I am searching 15 crystals of space group Imm2 for a transverse speed of sound of 2.33 km/s, within 0.09 km/s, calculating one candidate at a time with MACE-MPA-0 in MACE 0.3.16.

Listing the mean nearest-neighbour distance of each candidate, taken from calculations done before:

```
candidate    mean nearest-neighbour distance (Å)
CoNiPtSi6                                  2.350
In3As2P                                    2.611
Ga3As2P                                    2.415
Al3As2P                                    2.410
AlGa4Sb3As2                                2.552
AlB4AsP4                                   2.019
V2SiSnO8                                   1.865
Hf3MoN2                                    2.160
Ta2AlRhO8                                  1.949
LuYAl2O6                                   1.964
Al3Ga2AsP4                                 2.390
MgZn6O7                                    2.000
TaNb3P4                                    2.512
Fe2CoNi2                                   2.489
Hf2SeS3                                    2.571
```

From what I have seen before for crystals of space group Imm2, the transverse speed of sound tends to fall as the mean nearest-neighbour distance rises. I pick candidates on that basis.

I started with Hf2SeS3 and got 1.99 km/s.

To bring the value up I chose Ga3As2P, whose mean nearest-neighbour distance of 2.415 Å is smaller. Its result is 2.89 km/s.

The last two results point, along a straight line, to a mean nearest-neighbour distance near 2.512 Å. I ran TaNb3P4, whose mean nearest-neighbour distance is 2.512 Å, and got 3.80 km/s.

TaNb3P4 went the wrong way, contrary to the rule of thumb. Clearly the mean nearest-neighbour distance is not the only factor. To bring the value down I chose AlGa4Sb3As2, whose mean nearest-neighbour distance of 2.552 Å is larger. Its result is 2.32 km/s.

Good enough: this crystal meets the target, and it took four runs.